The question here is at which strain along [100] under uniaxial stress the volume per atom of AlClO (Pmmn) reaches 15.01 Å³, within 0.02 Å³. We answer it with PBE+D3 calculations in CP2K. For this question the available settings are -2, -1, 0, +1 and +2 %. Intermediate values cannot be run.

Our starting point is +1 %, which gives 15.17 Å³. The result so far is too high, and stretching a crystal usually gives it more volume. On that basis the search continues with 0 %, which returns 15.09 Å³. The last two points, joined by a straight line, suggest about -1.0 %. We take the nearest available setting, -1 %, which gives 15.01 Å³. That is close enough to the target of 15.01 Å³, and the search stops after three runs.